For GePb4C3 (Amm2), we searched for the strain along [001] under uniaxial stress that brings the volume per atom to 21.709 Å³, allowing a deviation of 0.010 Å³, using PBEsol as implemented in VASP. Runs are available at -2, -1, 0, +1 and +2 % and at no other settings.

The first run, at +1 %, gives 21.629 Å³. The value so far is too low. Since stretching a crystal usually gives it more volume, the next run moved to +2 %, which gave 21.704 Å³. That result lies within the tolerance, and no further runs were needed. The search took two runs in total.